For MoP (WC type), the question is which strain along [0001] under uniaxial stress gives a maximum zone-centre phonon frequency without LO shift of 332.6 cm⁻¹ within 0.5 cm⁻¹. Each run is a SevenNet-0 calculation in SevenNet. Calculations are available only at -2.4, -1.6, -0.8 and 0 %.

At 0 %, the starting point, the result is 327.9 cm⁻¹.

A value below the target at the end of the range leaves only one direction open. The run with -0.8 % comes next and gives 332.5 cm⁻¹.

The result lies within the tolerance, and the search stops here.